Finding the pressure that gives AlGaIn2O6 (R3) a chosen lattice parameter a

At which pressure does the lattice parameter a of AlGaIn2O6 (R3) reach 5.1449 Å? We allow a tolerance of 0.0030 Å and find the answer with PBEsol calculations in VASP 6.6.1. Only the following settings are open to us for calculations: 0, 3, 6, 9 and 12 GPa. Any answer must come from one of these.

As a starting point we choose 0 GPa, and the calculation gives 5.2093 Å. Let us use what we know from physics. The current value is too high, and pressure usually shortens the lattice parameters. That points us toward 6 GPa, and the calculation gives 5.1695 Å. The last two runs define a straight line, and that line reaches the target near 9.7 GPa. The closest setting on offer is 9 GPa. It gives 5.1521 Å. That step helped, but the target is still ahead. We continue in the same direction to 12 GPa, which gives 5.1359 Å. Here no available setting gives the target. The neighbouring settings 9 GPa and 12 GPa give results on either side of 5.1449 Å, yet both fall outside the tolerance. The nearest result comes from 9 GPa, which gives 5.1521 Å. If we draw a straight line between the two results, it meets the target at about 10.3 GPa.